Here's a search through 10 crystals that contain mercury for a longitudinal speed of sound of 3.11 km/s (tolerance 0.08 km/s). Each longitudinal speed of sound is a MACE-MPA-0 calculation in MACE 0.3.16, done one candidate at a time. The table lists the mean atomic mass of each candidate, which was known beforehand:

```
candidate    structure  mean atomic mass (u)
Zn3CdHg2Se6         Cm                 98.63
Zn3HgTe2S2        P3m1                 89.51
Be3HgSeS3         P3m1                 50.35
HgAs2O6          P-31m                 49.60
Zn3HgSe2S2          Cm                 77.35
Mg3Zn2HgO6          Cm                 41.69
Ba2ZnHgO4       P4/mmm                 75.58
LuMgHg2        Heusler                150.11
CdHgSeS           P3m1                106.01
MgHgS2             R3m                 72.25
```

Looking at earlier results for crystals that contain mercury, those with a higher mean atomic mass tend to have a lower longitudinal speed of sound. I used that to pick candidates.

Starting with Zn3HgSe2S2, the calculated longitudinal speed of sound is 3.95 km/s. That's above the target. Next is CdHgSeS, whose mean atomic mass is higher at 106.01 u, and it gives 3.17 km/s. This one meets the target of 3.11 km/s, so the search ends here after two runs.